### Searching crystals of space group C2/m that contain fluorine for a target band gap on the k-point mesh

Which of 11 crystals of space group C2/m that contain fluorine has a band gap on the k-point mesh of 2.54 eV, to within 0.10 eV? The band gap on the k-point mesh is calculated for one candidate at a time, with PBE+U in VASP 6.6.1. A gap below 0.1 eV counts as zero.

The following table gives the formation energy for each candidate, as found in earlier calculations.

<table>
<tr><th>candidate</th><th>formation energy (eV/atom)</th></tr>
<tr><td>CsKVF5</td><td>-3.19</td></tr>
<tr><td>Rb2LiFe3F12</td><td>-2.85</td></tr>
<tr><td>Mn2Sn4O9F2</td><td>-2.04</td></tr>
<tr><td>Hf2MnTlF11</td><td>-3.66</td></tr>
<tr><td>Rb2V2O3F2</td><td>-2.54</td></tr>
<tr><td>VTl2O2F</td><td>-1.75</td></tr>
<tr><td>Hf2MnAg2F14</td><td>-3.15</td></tr>
<tr><td>LiMnSn2F11</td><td>-2.89</td></tr>
<tr><td>CsCrCoF6</td><td>-2.89</td></tr>
<tr><td>Rb2NaCo3F12</td><td>-2.57</td></tr>
<tr><td>Na2ScCoF7</td><td>-3.31</td></tr>
</table>

To guide the choice, we rely on earlier results for crystals of space group C2/m that contain fluorine: where the formation energy is higher, the band gap on the k-point mesh is mostly smaller.

For LiMnSn2F11, the first candidate, the calculated band gap on the k-point mesh is 2.10 eV.

The result is below the target, so we move to a crystal with a lower formation energy. We choose Hf2MnAg2F14 (-3.15 eV/atom), which gives 0.00 eV.

The result for Hf2MnAg2F14 moved away from the target, against the rule of thumb, so the formation energy is not all that matters. The search continues. Since the value is too low, we try Na2ScCoF7, whose formation energy is lower at -3.31 eV/atom. The result is 3.43 eV.

From a straight line through the two most recent results, we need a formation energy of about -3.27 eV/atom. CsKVF5, with -3.19 eV/atom, is the closest of the remaining candidates and gives 2.63 eV.

This crystal meets the requirement, so no further candidates need to be checked.